Here I determine, with LDA calculations in SIESTA, the pressure at which TiMoCN (R3m) has a Fermi velocity of 5.352 ×10⁵ m/s within 0.008 ×10⁵ m/s. Before these calculations, the structures were relaxed with r2SCAN. I could only run the calculations at 0, 3, 6 and 9 GPa.

My first run is at 9 GPa and yields 5.402 ×10⁵ m/s. At the extreme setting used first, the computed value is too high. The remaining settings lie on a single side, and 6 GPa is taken next. It gives 5.348 ×10⁵ m/s. This falls within the tolerance, so I ended the search.